Search among bismuth-doped crystals that contain sulfur for a crystal with the wanted substitution energy

Among 13 bismuth-doped crystals that contain sulfur, we look for one whose substitution energy equals 5.90 eV, within 0.20 eV, calculating one candidate after another with PBE+D3(BJ) in VASP. The table below collects the change in volume per atom of the candidates from earlier calculations.

```
candidate   crystal structure                                                                defect  change in volume (%)
Zr2HfSe4S2               P3m1                                            Bi-doped, cell of 36 atoms                 0.586
WMo3Se7S                 P3m1                                            Bi-doped, cell of 36 atoms                 1.241
PtSnS4                  P-3m1    Bi-doped, +2% biaxial strain in the (0001) plane, cell of 24 atoms                -1.198
TaWSe2S2                 P3m1                                            Bi-doped, cell of 36 atoms                 2.584
WMoS4                   P-3m1                                            Bi-doped, cell of 48 atoms                 2.319
WMo2S6                     Cm                                            Bi-doped, cell of 27 atoms                 5.054
ReMoTe2S2                P3m1                                            Bi-doped, cell of 24 atoms                 0.524
Sb2Te2S                    P1                                            Bi-doped, cell of 30 atoms                 0.693
WMoTe2S2                 P3m1                                            Bi-doped, cell of 36 atoms                -0.106
ReMoTeS3                 P3m1                                            Bi-doped, cell of 24 atoms                 0.690
W2Mo2SeS7                P3m1                                            Bi-doped, cell of 48 atoms                 1.065
PtTeS                   P-3m1                                            Bi-doped, cell of 24 atoms                 0.581
MoS2                 P6_3/mmc  Bi-doped, +3.6% biaxial strain in the (0001) plane, cell of 24 atoms                 2.272
```

Earlier results for bismuth-doped crystals that contain sulfur show that those with a larger change in volume per atom mostly have a higher substitution energy. This guides the choice of the next candidate. We start with Bi-doped Zr2HfSe4S2, which gives 2.47 eV. Too low, so we turn to Bi-doped TaWSe2S2, whose change in volume per atom of 2.584 % is larger. It gives 4.56 eV. Since the value is too low, the next choice is Bi-doped WMo2S6, with a larger change in volume per atom of 5.054 %. The calculation returns 5.88 eV. With this result, the crystal matches the target, and the search finishes.